For ZnSe2C2 (Pc), we search for the pressure that yields a lattice parameter a of 4.91 Å, allowing a deviation of 0.02 Å. Each trial is a calculation with PET-MAD-S 1.6 in UPET 0.3.1. For this question we are restricted to runs at 0, 2, 4, 6 and 8 GPa.

The search opens with a run at 4 GPa, and the result is 5.08 Å.

The result up to this point is too high. It is known that pressure usually shortens the lattice parameters, so the setting has to be shifted accordingly, and with 8 GPa the calculation gives 4.90 Å.

This meets the target of 4.91 Å within the tolerance, and so the search is finished.

The runs, interpolated, put the setting for exactly 4.91 Å at approximately 7.78 GPa.